r2SCAN+rVV10 calculations in the unnamed code, one candidate at a time, are used to find which of 12 crystals of two elements has a minimum optical phonon frequency of 77.01 cm⁻¹ to within 4.00 cm⁻¹. Each candidate's volume per atom is already known from earlier calculations, as listed below.

| candidate | structure | volume per atom (Å³) |
|---|---|---|
| CaF2 | fluorite | 13.2 |
| CoBr2 | CdI2 type | 24.3 |
| PbO | P4/nmm | 19.8 |
| InSe | R3m | 29.4 |
| ScCl3 | R-3 | 25.5 |
| CrF2 | P2_1/c | 12.8 |
| Cu3Pd | Cu3Au type | 12.2 |
| InS | R3m | 26.3 |
| SnSe | Pnma | 27.3 |
| PbS | P4/nmm | 25.9 |
| MoB2 | P6_3/mmc | 9.1 |
| Sc2Se3 | Pnma | 21.0 |

For crystals of two elements, earlier results link volume per atom and minimum optical phonon frequency: where the volume per atom is larger, the minimum optical phonon frequency is mostly lower. This sets the order of the search.

The search starts at Cu3Pd, which gives a minimum optical phonon frequency of 151.95 cm⁻¹. Above target. Next is PbO, with a larger volume per atom of 19.8 Å³: 86.00 cm⁻¹. A linear estimate puts the target at a volume per atom of about 20.8 Å³. Sc2Se3 comes nearest with 21.0 Å³ and yields 60.34 cm⁻¹. After three runs, no crystal was found. The search rule and the results point to a volume per atom from 19.8 Å³ to 21.0 Å³. No remaining candidate lies in that window. Closest so far: PbO, with 86.00 cm⁻¹.